## A screen of crystals that contain cadmium for a chosen maximum zone-centre phonon frequency without LO shift

We want to find which of 14 crystals that contain cadmium has a maximum zone-centre phonon frequency without LO shift of 149 cm⁻¹, within 7 cm⁻¹. We calculate the maximum zone-centre phonon frequency without LO shift for one candidate at a time with r2SCAN in VASP.

Each candidate's mean nearest-neighbour distance is known from earlier calculations. The values are as follows.

```
candidate      structure  mean nearest-neighbour distance (Å)
Ga2CdSe4             I-4                               2.4559
ZrCdCu2Se4         I-42m                               2.4787
Cd3HgS4             P3m1                               2.5513
Cd3HgTe4            P3m1                               2.8411
MgCd3TeSe3          P3m1                               2.6497
Cd4Te3S             Pmm2                               2.6990
CdAg           CsCl type                               2.8983
CaCd2As2           P-3m1                               2.7824
Cd2Pt       antifluorite                               2.7692
Cd3HgSe4            P3m1                               2.6620
CdPb2Te2Se          P3m1                               2.9123
CdSnS2            P4/mmm                               2.8057
Cd2TeSe              R3m                               2.7044
Be4CdSe3S2         I-4m2                               2.2286
```

Among crystals that contain cadmium, a larger mean nearest-neighbour distance mostly goes with a lower maximum zone-centre phonon frequency without LO shift, according to earlier results. This guides which candidate I pick next. The first candidate is Cd4Te3S, and its maximum zone-centre phonon frequency without LO shift is 253 cm⁻¹. This is above the target, so we pick a crystal with a larger mean nearest-neighbour distance next: Cd3HgTe4, with a mean nearest-neighbour distance of 2.8411 Å. It gives 154 cm⁻¹. That is close enough to 149 cm⁻¹, and the search ends with this crystal.